This search goes through 11 crystals of space group Cm one at a time, calculating the longitudinal speed of sound with PET-OMat-S in UPET 0.3.1, until one reaches 3.94 km/s within 0.08 km/s. The candidates with their known mean atomic mass:

```
candidate     mean atomic mass (u)
GePb3C2                     119.71
Ge6SnPbTe8                  111.41
B4PN3                        14.53
AlIn4Sb5                    109.51
TaNbAs2                     105.92
AlIn6Sb2As5                  95.29
Ti2TaCo3                     75.58
Si3Ge2Pb3C4                  74.93
NiCu2Pt                      95.22
HfTaSi3Ge                    86.05
AlGa2InSb3As                 90.18
```

For crystals of space group Cm, earlier results show that a higher mean atomic mass mostly goes with a lower longitudinal speed of sound. The choice of candidate follows this.

1. The search starts with Ti2TaCo3, giving 4.94 km/s.
2. That is too high, so next is a crystal with a higher mean atomic mass: HfTaSi3Ge, at 86.05 u. It gives 5.04 km/s.
3. HfTaSi3Ge does not follow the rule of thumb: its result lies further from the target, so the mean atomic mass alone is not enough. We continued. With the value too high, the next candidate is AlIn6Sb2As5, with a higher mean atomic mass (95.29 u). It yields 3.89 km/s.

So this is the one, and the search is complete after three runs.